This search covers 14 films with (110) faces. It looks for an electron affinity of 4.58 eV, within 0.10 eV. Each run is a PBEsol calculation in VASP 6.6.1 for a single candidate.

Known values of the band gap from earlier calculations are listed for all candidates.

```
candidate      crystal structure    film  band gap (eV)
MgCdTe2(110)               I-42d  11.4 Å          1.874
PbSnS2(110)               P4/mmm   5.8 Å          1.305
HfCu2Se3(110)               C2/m   7.5 Å          1.032
CuInS2(110)                I-42d   7.8 Å          0.741
MgCdS2(110)               P4/mmm  15.9 Å          0.225
VGaS4(110)                  Cmcm  16.9 Å          0.619
BaZnF4(110)               Cmc2_1   4.0 Å          4.901
HgTe(110)            zinc blende   7.0 Å          0.741
Cs2SnCl6(110)              Fm-3m  14.6 Å          2.644
Li2S(110)           antifluorite   4.0 Å          3.443
Rb4HCl3(110)              P4/mmm  12.9 Å          3.002
MgTe(110)              rock salt  16.7 Å          0.405
YSc3InN5(110)               I4mm   6.9 Å          0.840
K3Sb(110)                  Fm-3m   5.9 Å          0.234
```

Among films with (110) faces, a larger band gap mostly goes with a smaller electron affinity. Earlier results show this. The search uses it as a guide.

The first calculation is for PbSnS2(110). The result is 2.99 eV. Since the value is too low, MgCdS2(110) follows. Its band gap of 0.225 eV is smaller. The calculation gives 4.63 eV. This is the crystal looked for. The search concludes.